Using PET-OMat-S in UPET, we searched for the strain along [001] under uniaxial stress giving a volume per atom of 12.64 Å³ for TaFePb2O6 (Fm-3m), to within 0.01 Å³. Runs were possible only at -3, -2, -1 and 0 %.

The first run, at -2 %, gave 12.60 Å³. The result so far was too low. It is known that stretching a crystal usually gives it more volume, so -1 % was chosen next and gave 12.64 Å³. The value was within the tolerance, which ended the search.